Our goal here: a band gap of 1.707 eV for TaVO5 (P2_1/m), within 0.006 eV, by choosing the right biaxial strain in the (001) plane. All runs are done with rev-vdW-DF2 in CP2K. The crystal structures had been relaxed with PBE+D3(BJ) before these calculations. You can pick from 0, +1.2, +2.4 and +3.6 %, and no other settings are possible for the runs.

At 0 %, our first calculation gives 1.815 eV. The first run used the setting at one end of the range, and its result was already too high. That leaves only the settings on one side, so the next run uses +1.2 %, which gives 1.766 eV. Fitting a straight line to the last two points gives about +2.6 %. The closest setting we can use is +2.4 %, with a result of 1.728 eV. Drawing a straight line through the last two results, the target lies near +3.1 %. The nearest available setting, +3.6 %, gives 1.704 eV. This is within the tolerance of the target, so the search stops here.

The table below lists every run described above, in the order in which it was made.

| strain (%) | band gap (eV) |
|---|---|
| 0 | 1.815 |
| 1.2 | 1.766 |
| 2.4 | 1.728 |
| 3.6 | 1.704 |